### Adjusting pressure to reach a target density in Ge2Sn2TeSe2S (Pm)

Target: a density of 5.78 g/cm³ for Ge2Sn2TeSe2S (Pm), within 0.03 g/cm³. Setting varied: pressure. Method: rev-vdW-DF2 in VASP. Only the settings 0, 1.5, 3 and 4.5 GPa can be used here, so any value in between has to be judged from these runs.

Starting at 0 GPa, we obtain 5.53 g/cm³. At this point the result is too low. It is known that pressure raises the density. Following that, the next run uses 3 GPa, and the value there is 5.99 g/cm³. Drawing a straight line through the last two results, the target falls at about 1.6 GPa. The nearest setting we can use is 1.5 GPa. It gives 5.79 g/cm³. That meets the target within the tolerance, which ends the search after three runs.